At which biaxial strain in the (0001) plane does the density of InSbPN (P3m1) come to 5.18 g/cm³, within 0.01 g/cm³? Calculations with PBE+D3(BJ) in VASP are used to answer this. No runs can be made at settings other than -1, 0, +1 and +2 %.

At -1 %, the first calculation gives 5.27 g/cm³. So far the result is too high. It is known that stretching a crystal usually lowers its density. This points to +1 % as the next setting, and it gives 5.11 g/cm³.

The linear estimate from the last two runs is about +0.1 %. The closest setting that can be run is 0 %, and it gives 5.18 g/cm³. This meets the target within the tolerance. The search ends after three runs.